## Adjustment of number of layers to reach the required minimum direct gap of GaSe (P6_3/mmc)

Calculations with PBE+D3(BJ) in VASP were run to find the number of layers that brought the minimum direct gap of GaSe (P6_3/mmc) to 1.20 eV within 0.05 eV. Runs were possible only at 1, 2, 3 and 4 layers.

A first calculation at 2 layers returned 1.57 eV.

This was too high. With only one run, the direction was not yet known, so a second run was made at 4 layers. It gave 1.17 eV.

The tolerance was met, and the search ended here.